Which of the crystals of space group I-42d has the required minimum direct gap?

The task is to find, among 13 crystals of space group I-42d, a crystal whose minimum direct gap is 1.304 eV within 0.200 eV. Each candidate is calculated in turn with mBJ, using VASP. The crystal structures had been relaxed beforehand with r2SCAN.

The known mean atomic masses of the candidates are these.

| candidate | mean atomic mass (u) |
|---|---|
| CdGeAs2 | 84 |
| LiGaTe2 | 83 |
| GaAgTe2 | 108 |
| CuBSe2 | 58 |
| AgGaS2 | 60 |
| LiAlTe2 | 72 |
| Zn2SiO4 | 32 |
| LiAlO2 | 16 |
| GePbH2O4 | 43 |
| CdSnP2 | 73 |
| ZnSiAs2 | 61 |
| LiInTe2 | 94 |
| LiAlSe2 | 48 |

Earlier results for crystals of space group I-42d show that those with a higher mean atomic mass mostly have a smaller minimum direct gap. We use this to guide the choice.

The search opens with Zn2SiO4, which gives 5.011 eV. Too high, so a higher mean atomic mass is wanted. We take LiGaTe2 (83 u), which yields 2.477 eV. A linear estimate from the last two results points to a mean atomic mass of roughly 107 u. Among those not yet tried, GaAgTe2 lies nearest with 108 u, and we obtain 1.165 eV. The answer is GaAgTe2, which gives 1.165 eV. This took three runs.